Screening crystals that contain aluminium for a target mean nearest-neighbour distance

The goal was to identify which of 10 crystals that contain aluminium has a mean nearest-neighbour distance of 2.74 Å to within 0.03 Å. For this purpose, the mean nearest-neighbour distance was calculated with revPBE in Quantum ESPRESSO, one candidate after another.

Each candidate's mean atomic mass was known beforehand and is given in the table below.

```
candidate,structure,mean atomic mass (u)
La2AlPtSi2,Imm2,93
GaAlN2,P3m1,31
AlGa2InP4,P-42m,51
AlNi,CsCl type,43
AlMo,R-3m,61
ZnAl2O4,spinel,26
Nb3AlPtW3,R3,132
TaAlGe2O6,P4/mmm,45
CdAl2O4,spinel,33
AlN,wurtzite,20
```

Since earlier results for crystals that contain aluminium show that a larger mean nearest-neighbour distance is mostly found where the mean atomic mass is higher, the search was directed accordingly. The initial calculation, for AlGa2InP4, gives 2.42 Å. As the value lies below the target, the search continued with La2AlPtSi2, which has a higher mean atomic mass of 93 u and gives 2.72 Å. This crystal is therefore the one sought, and the search ended after two runs.